Choosing among crystals that contain gallium by minimum direct gap

Which crystal has a minimum direct gap of 1.8 eV, within 0.2 eV? There are 10 crystals that contain gallium to choose from. We calculate the minimum direct gap for one at a time, with PBE in GPAW. All structures were first relaxed. This was done with PBEsol.

For every candidate we already know the mean atomic mass. The table gives it.

<table>
<tr><th>candidate</th><th>structure</th><th>mean atomic mass (u)</th></tr>
<tr><td>Ga3InB2P6</td><td>P-4m2</td><td>44</td></tr>
<tr><td>SrHfGa2O6</td><td>Imm2</td><td>50</td></tr>
<tr><td>Al3GaO6</td><td>Cm</td><td>25</td></tr>
<tr><td>Al2Ga2SiO8</td><td>C2/m</td><td>27</td></tr>
<tr><td>Sr2GaSbO6</td><td>Fm-3m</td><td>46</td></tr>
<tr><td>GaInCu2Te4</td><td>I-4</td><td>103</td></tr>
<tr><td>GaInB2N4</td><td>I-4</td><td>33</td></tr>
<tr><td>AlGaSbP</td><td>R3m</td><td>62</td></tr>
<tr><td>GaNO4</td><td>I-4</td><td>25</td></tr>
<tr><td>AlGa3Sb4</td><td>P3m1</td><td>90</td></tr>
</table>

Among crystals that contain gallium, a higher mean atomic mass mostly goes with a smaller minimum direct gap. This is known from earlier results, and it guides our choice.

For AlGaSbP, the first candidate, we get 0.4 eV.

The value is below the target. The next candidate should have a lower mean atomic mass. We take Ga3InB2P6, whose mean atomic mass is 44 u. The result is 0.4 eV.

We are too low. A crystal with a lower mean atomic mass should help. Al3GaO6 has 25 u and gives 4.2 eV.

Draw a straight line through the last two points. It meets the target near a mean atomic mass of 37 u. The closest remaining candidate is GaInB2N4 (33 u). The result is 2.9 eV.

After four runs, the search ends without a match for 1.8 eV. The mean atomic mass we need lies between 33 u and 44 u. This follows from the results and the rule that guided the search. No untried candidate lies in that window. The closest value we found was 2.9 eV, for GaInB2N4.